Among 9 crystals that contain gallium, we search for a bulk modulus of 165 GPa, with a tolerance of 6 GPa. The bulk modulus is calculated for one candidate after another, with PBEsol in VASP. The following table gives the formation energy of every candidate, taken from earlier calculations.

```
candidate     structure  formation energy (eV/atom)
Ga2CdO4             I-4                      -1.655
Al2Ga4Sb3As3       P3m1                      -0.211
Ga2In3As3P2         R3m                      -0.234
Ga4In3P7            R3m                      -0.283
ScGaN2           P4/mmm                      -1.045
Ba2TaGaO6         Fm-3m                      -2.875
Al2GaN3           I-4m2                      -1.204
AlGaAg2Te4          I-4                      -0.260
GaInAsP            Pmm2                      -0.252
```

Among crystals that contain gallium, a higher formation energy mostly goes with a lower bulk modulus. This is known from earlier results. It guided my choice. For Ga2In3As3P2, the first candidate, we get 64 GPa. The value is too low, so the next crystal needs a lower formation energy. We try Ga2CdO4 (-1.655 eV/atom) and get 81 GPa. Since the result is too low, we look for a lower formation energy. Ba2TaGaO6 has -2.875 eV/atom. Its result is 169 GPa. It meets the target within the tolerance. The search needed three runs to find this crystal.